# The mean nearest-neighbour distance of W2MoSe2S4 (single layer) and the biaxial strain in its plane needed to hit the target

To see where the mean nearest-neighbour distance of W2MoSe2S4 (single layer) comes to 2.4052 Å within 0.0020 Å, I varied the biaxial strain in its plane and calculated each case with PBEsol in GPAW 26.7.0. The settings available to me are -3, -1.5, 0, +1.5 and +3 %, and nothing in between.

My first run, at 0 %, gave 2.4217 Å.

The value so far was too high. Since stretching a crystal usually moves its atoms apart, I knew which side to go to, and the next run at -3 % gave 2.4051 Å.

This meets the target of 2.4052 Å within the tolerance, and I ended the search after two runs.